Problem: find one of 16 crystals of space group P-6m2 with a Fermi velocity of 4.738 ×10⁵ m/s, allowing 0.200 ×10⁵ m/s. Calculations use PBE in Quantum ESPRESSO 7.5, one candidate at a time.

The volume per atom of each candidate is known from earlier calculations and is listed below.

| candidate | volume per atom (Å³) |
|---|---|
| BaPbP | 32.72 |
| CoRhRu2 | 13.16 |
| AlIn3 | 24.83 |
| HfNbN2 | 11.22 |
| BaPtSb | 30.28 |
| CaPbP | 27.41 |
| Fe2CoNi | 11.31 |
| MnZn3 | 13.91 |
| SrPbP | 29.91 |
| CaAlSi | 22.32 |
| CoBC | 7.75 |
| Ni2BiSb | 18.81 |
| RuMoN2 | 10.22 |
| TiCo2Ag | 14.02 |
| TiNbC2 | 11.25 |
| TaNbPC | 16.50 |

In earlier results for crystals of space group P-6m2, crystals with a larger volume per atom mostly have a higher Fermi velocity. This rule, which applies to crystals of space group P-6m2, directs the search. Start with CaAlSi. The result is 6.495 ×10⁵ m/s. This result is too high. A crystal with a smaller volume per atom is tried next. That is TaNbPC, with a volume per atom of 16.50 Å³. It gives 4.789 ×10⁵ m/s. The condition is satisfied, and the search is complete after two runs.